### A wanted mean nearest-neighbour distance for PbO2 (rutile) by adjusting the share of Pb replaced by Si

Calculations with PBEsol in Quantum ESPRESSO are used to find the share of Pb replaced by Si at which the mean nearest-neighbour distance of PbO2 (rutile) equals 1.9278 Å within 0.0200 Å. The available settings are 0, 25, 50, 75 and 100 %. No other setting can be run.

At 50 %, the first calculation gives 1.8174 Å. Since the result is too low and a single run says nothing about direction, 100 % is tried next. The result is 1.7663 Å. That moved away from the target. The next run is on the other side, at 25 %, and gives 1.9415 Å. That result is within the tolerance, and the search stops after three runs. An exact 1.9278 Å would lie at roughly 27.8 %, interpolating between the runs.

Taken together, the runs form the sequence shown in the table below, from first to last.

| share replaced (%) | mean nearest-neighbour distance (Å) |
|---|---|
| 50 | 1.8174 |
| 100 | 1.7663 |
| 25 | 1.9415 |